Question: at which pressure does the mean nearest-neighbour distance of ScZnTlC2 (P-4m2) reach 2.20 Å, within 0.01 Å? The answer is obtained from RPBE calculations in VASP 6.6.1. Calculations are available only at 0, 5, 10, 15 and 20 GPa.

At 5 GPa, the calculation yields 2.28 Å. The result is too high. The next setting, 15 GPa, was taken on the side indicated by the fact that pressure usually brings the atoms closer together. It gave 2.23 Å.

A straight line through the last two results puts the target near 21.0 GPa. At 20 GPa, the nearest setting available, the value is 2.21 Å. This meets the target within the tolerance. No further runs were made.